Finding the pressure that gives ReMoS4 (P-3m1) a target density

The task is to find the pressure at which ReMoS4 (P-3m1) has a density of 6.46 g/cm³, to within 0.01 g/cm³. The calculations use r2SCAN+D3(BJ) in VASP. We can only run the calculation at the following settings: 0, 0.5, 1 and 1.5 GPa.

We begin with 0 GPa, which gives 6.39 g/cm³. The current value is too low, and since pressure raises the density, we choose 0.5 GPa for the next run. It yields 6.46 g/cm³. Since this lies within the tolerance, we stop here.